For TiCdN2 (R-3m), a minimum direct gap of 1.133 eV is wanted, with a tolerance of 0.004 eV. The biaxial strain in the (0001) plane is changed from run to run, and the minimum direct gap is calculated each time with PBE in GPAW 26.7.0. Before these calculations, the crystal structures had been relaxed with PBEsol. Calculations can be run only at the following settings: -0.8, 0, +0.8 and +1.6 %.

At 0 %, the first run gives 1.160 eV. Since the value is too high and the right direction is not yet known, a second run is made at +1.6 %. This gives 1.104 eV.

A linear estimate from the last two runs puts the target at about +0.77 %. Since the nearest setting that can be used is +0.8 %, the next run is made there. It gives 1.132 eV. The required accuracy has been reached, and the search is finished with three runs.

All runs described above are listed in the table below, in the order in which they were made.

```
strain (%)	minimum direct gap (eV)
0	1.160
1.6	1.104
0.8	1.132
```